### Finding the biaxial strain in the (001) plane that gives Sn (diamond) the wanted mean nearest-neighbour distance

We looked for the biaxial strain in the (001) plane at which the mean nearest-neighbour distance of Sn (diamond) comes to 2.8081 Å, give or take 0.0010 Å. All runs were done with r2SCAN in GPAW 26.7.0. The available runs cover -3, -2, -1 and 0 %, and nothing in between or beyond.

Starting at 0 %, we get 2.8374 Å. The value so far is too high. Since stretching a crystal usually moves its atoms apart, the next setting to try is -1 %, which gives 2.8274 Å. The last two points, joined by a straight line, hit the target at about -2.9 %. At -3 %, the nearest setting on offer, the result is 2.8081 Å. That result is within the tolerance, which ends the search.